The aim is to find, among 11 crystals of space group P-3m1, a crystal whose minimum direct gap is 2.455 eV within 0.100 eV. Each candidate is calculated in turn with HSE06 in VASP. Before these calculations, all structures had been relaxed with PBE+D3(BJ). Known for all candidates is the mean atomic mass, listed here:

```
candidate,mean atomic mass (u)
ZrHfS4,66.33
GeSn3Se6S2,80.56
Sn2Se3S,84.40
HfSnO4,60.20
ZrP2H2O6,22.83
HfSnS4,70.91
TiSnS4,49.14
ZrSnS4,56.36
TiSn3Se6S2,78.50
Hf3TiS8,69.98
Pt2SnS6,77.91
```

Earlier results for crystals of space group P-3m1 show that those with a higher mean atomic mass mostly have a smaller minimum direct gap, and this guides the choice.

Pt2SnS6 comes first. Its minimum direct gap is 1.702 eV.

That is too low, so a crystal with a lower mean atomic mass comes next: Hf3TiS8, with 69.98 u. It gives 1.247 eV.

Hf3TiS8 goes the wrong way, which shows that mean atomic mass is not all that matters. The search continues from here. Since the value is too low, ZrSnS4 follows, with its lower mean atomic mass of 56.36 u. The result is 2.371 eV.

This crystal is the one that was looked for, so the search ends here.